The task is to find which of 14 crystals that contain hafnium has an elastic constant C33 of 197.63 GPa, within 20.00 GPa. We calculate the elastic constant C33 one candidate at a time with PET-OMAD-S in UPET. The following table gives the mean nearest-neighbour distance of the candidates, taken from earlier calculations.

| candidate | structure | mean nearest-neighbour distance (Å) |
|---|---|---|
| HfTa4WC6 | P3m1 | 2.214 |
| HfTa2Nb2N5 | I4/mmm | 2.181 |
| Hf5C2N3 | R-3m | 2.257 |
| Ba2Hf2P3Cl3 | P-6m2 | 2.720 |
| Zr3HfC3N | R3m | 2.296 |
| HfGeSnC | P3m1 | 2.258 |
| Hf4AlN3 | P6_3/mmc | 2.319 |
| ZrHfNb2N4 | P-6m2 | 2.210 |
| HfWC2 | P4/mmm | 2.219 |
| HfTaAlC | P-3m1 | 2.365 |
| ZrHf | R-3m | 3.138 |
| Hf5NbAl2C4 | P3m1 | 2.344 |
| HfMo2CN2 | P3m1 | 2.158 |
| ZrHfBe10 | P6/mmm | 2.231 |

The choice draws on earlier results for crystals that contain hafnium: where the mean nearest-neighbour distance is larger, the elastic constant C33 is mostly lower. First, HfMo2CN2 yields 398.37 GPa. To bring the value down, we pick a crystal with a larger mean nearest-neighbour distance, HfTaAlC at 2.365 Å. It gives 270.65 GPa. The result exceeds the target. We move to a larger mean nearest-neighbour distance and take Ba2Hf2P3Cl3 (2.720 Å), which yields 69.66 GPa. After three runs, the search stops with no hit. The rule that guides it points to a mean nearest-neighbour distance from 2.365 Å to 2.720 Å, and the remaining candidates all lie outside that window. HfTaAlC comes closest, with 270.65 GPa.